Which of 11 crystals of space group Imm2 has a transverse speed of sound of 3.59 km/s, within 0.06 km/s? The transverse speed of sound is calculated for one candidate at a time, with MACE-MPA-0 in MACE.

The following table lists the candidates together with their volume per atom, taken from earlier calculations.

```
candidate    volume per atom (Å³)
Zr3HfNbN5                  11.885
Co3Tc                      11.669
ZrHfNbN3                   11.668
Ge3Sn4Pb3                  33.592
Co3Pd                      12.185
TaNb3C4                    11.758
AlGaTlP3                   22.878
ZrHfVN3                    11.203
HfTiNb2Si8                 15.121
Zr2HfTiNbN5                11.408
SiC                        11.411
```

In the earlier results for crystals of space group Imm2, the transverse speed of sound was mostly lower for crystals whose volume per atom is larger. This trend guided the order in which candidates were examined.

The calculation for the first candidate, Zr2HfTiNbN5, yields 3.66 km/s. The last value lies above the target. Moving to a larger volume per atom, Zr3HfNbN5 (11.885 Å³) is calculated, and 3.57 km/s is obtained. The target 3.59 km/s is thereby met, so this crystal was taken as the one looked for.